The question is which biaxial strain in the (001) plane gives Hf2Ge (I4/mcm) a basal-plane product of resistivity and mean free path of 26.269 ×10⁻¹⁶ Ω m², allowing 0.200 ×10⁻¹⁶ Ω m². It is settled by PBEsol calculations in the unnamed plane-wave code. Calculations are available only at the following settings: -0.75, 0, +0.75 and +1.5 %.

A first calculation at 0 % returns 27.342 ×10⁻¹⁶ Ω m². The result exceeds the target. To find the direction, a second run follows at +1.5 % and yields 30.864 ×10⁻¹⁶ Ω m². Drawing a straight line through the two latest results puts the target near −0.46 %. At −0.75 %, the nearest setting, the result is 26.265 ×10⁻¹⁶ Ω m². The search is complete after three runs, since the result lies within the tolerance.